### Identifying, among crystals that contain tin, a crystal of given formation energy

Among 8 crystals that contain tin, one with a formation energy of -0.77 eV/atom to within 0.06 eV/atom is sought. Candidates are calculated one after another, using PBEsol in VASP. For each candidate, the mean atomic mass is known in advance. The values are as follows.

```
candidate,structure,mean atomic mass (u)
Ge9Sn,R3m,77.24
Zn2SnO3,I4/mmm,49.58
ZrSnN2,Ima2,59.49
SrTi2SnS6,P4/mmm,49.44
CuPd2Sn,P4/mmm,98.77
Rb2SnPbCl6,P4/m,70.95
Cu2SiSnO6,R3,36.99
MnCu2SnTe4,I-42m,101.39
```

Earlier results show that for crystals that contain tin the formation energy is mostly higher when the mean atomic mass is higher. The choice of candidates follows this trend.

1. The first calculation, for Zn2SnO3, gives -1.04 eV/atom.
2. As the result lies below the target, ZrSnN2 is chosen next for its higher mean atomic mass of 59.49 u. It yields -0.79 eV/atom.

The target of -0.77 eV/atom is met by ZrSnN2, which gives -0.79 eV/atom.